Search for the biaxial strain in the (110) plane that yields a specified mean nearest-neighbour distance in GaAlN2 (P-4m2)

Calculations with PBE+D3(BJ), performed in GPAW, are used to find the biaxial strain in the (110) plane that brings the mean nearest-neighbour distance of GaAlN2 (P-4m2) to 1.9194 Å within 0.0010 Å. The settings accessible to the calculations are restricted to -1.5, 0, +1.5 and +3 %.

At +3 %, a value of 1.9368 Å is obtained. The last value was found to be too high. This points to the side of +1.5 %, because stretching a crystal usually moves its atoms apart, and a value of 1.9286 Å was obtained with that setting. Assuming a linear dependence between the last two points, the target would be reached at about −0.2 %. At 0 %, the nearest setting available, 1.9200 Å is obtained. With 1.9200 Å at 0 %, the target is met. In total, three runs were required.

The runs are summarized below in chronological order.

```
strain (%)  mean nearest-neighbour distance (Å)
3                                        1.9368
1.5                                      1.9286
0                                        1.9200
```